## Which thickness of a film with (010) faces gives Ta2NbCN2 (Amm2) the wanted mean nearest-neighbour distance

Goal: a mean nearest-neighbour distance of 2.0532 Å for Ta2NbCN2 (Amm2), within 0.0020 Å, by choice of thickness of a film with (010) faces. The runs are done with LDA in VASP 6.6.1. The calculations can be set up for the following settings and no others: 4.6, 9.1, 13.7 and 18.2 Å.

At 9.1 Å, the first calculation yields 2.0404 Å. Too low, but a single point does not tell the direction. The second run, at 4.6 Å, gives 2.0063 Å. The result moved away from the target, so we switch to 13.7 Å on the other side and get 2.0533 Å. The deviation from the target of 2.0532 Å is within the tolerance, so no further runs are needed.